We searched for the pressure that brings the phonon-limited hole mobility at 300 K of AlSb (zinc blende) to 539 cm²/(V s) within 4 cm²/(V s), calculating each setting with PBEsol in Quantum ESPRESSO. The mobility also draws on other calculations: HSE06 bands from VASP, and GGA electron–phonon couplings from Quantum ESPRESSO. Calculations are available only at 0, 2, 4 and 8 GPa, so the answer is limited to these settings.

Starting at 0 GPa, we obtain 467 cm²/(V s). With the first run at an extreme setting giving too low a value, there was only one way to go, and 4 GPa was run next, giving 520 cm²/(V s). The last step helped but did not go far enough, so 8 GPa, further along, came next and gave 540 cm²/(V s). This meets the target: at 8 GPa the value is 540 cm²/(V s), after three runs in total. Between the runs, an interpolation places the exact value of 539 cm²/(V s) at roughly 7.80 GPa.

All of these runs are collected in the following table in the order in which they were carried out.

| pressure (GPa) | hole mobility at 300 K (cm²/(V s)) |
|---|---|
| 0 | 467 |
| 4 | 520 |
| 8 | 540 |